Using RPBE in SIESTA 5.4.2, we calculate the minimum direct gap of 11 crystals that contain zinc one by one until a value of 3.79 eV, within 0.09 eV, turns up. All structures used here come from a prior relaxation with PBEsol.

Below, each candidate appears with its mean atomic mass, which is already known.

| candidate | structure | mean atomic mass (u) |
|---|---|---|
| MgZn3O4 | Cm | 35.6 |
| Zn3AlInO6 | R3m | 39.4 |
| ZnAl2S4 | spinel | 35.4 |
| Ta2Zn2O7 | Fd-3m | 55.0 |
| ZnCdO2 | P3m1 | 52.4 |
| MgZn3S4 | P3m1 | 43.6 |
| Mg4ZnO5 | Immm | 24.3 |
| MgZn3CdTe5 | R3m | 97.1 |
| MgZn3CdSe5 | R3m | 72.8 |
| Zn3GaInO6 | R3m | 43.3 |
| ZnCo2S4 | spinel | 44.5 |

Earlier results for crystals that contain zinc point to a trend. A higher mean atomic mass mostly comes with a smaller minimum direct gap, so we pick candidates accordingly.

1. Candidate one: MgZn3CdTe5. Result: 1.38 eV.
2. The result is below the target, which points to a crystal with a lower mean atomic mass. For ZnCdO2, with a mean atomic mass of 52.4 u, the value obtained is 0.24 eV.
3. The result for ZnCdO2 moved away from the target, against the rule of thumb, so the mean atomic mass is not all that counts. The search goes on. Because the result is too low, Mg4ZnO5 is calculated next. Its mean atomic mass of 24.3 u is lower, and it yields 3.78 eV.

The result is close enough to 3.79 eV, so we have found the crystal we were after.